## Adjusting the strain along [001] under uniaxial stress to reach a required mean nearest-neighbour distance of Fe4Co5Pt (Cmmm)

The aim is to find the strain along [001] under uniaxial stress that brings the mean nearest-neighbour distance of Fe4Co5Pt (Cmmm) to 2.4011 Å, with a tolerance of 0.0007 Å. Runs were done with PBEsol in VASP 6.6.1. Only a fixed set of settings can be used for the runs, namely -1, -0.5, 0, +0.5 and +1 %.

The first run, at -0.5 %, gives 2.3910 Å.

The value so far is too low. Since stretching a crystal usually moves its atoms apart, the next run uses +0.5 %, which gives 2.3976 Å.

A linear estimate from the last two runs puts the target at about +1.03 %. The closest setting available, +1 %, was used and gives 2.4015 Å.

The target of 2.4011 Å is thus met within tolerance, and the search stops here.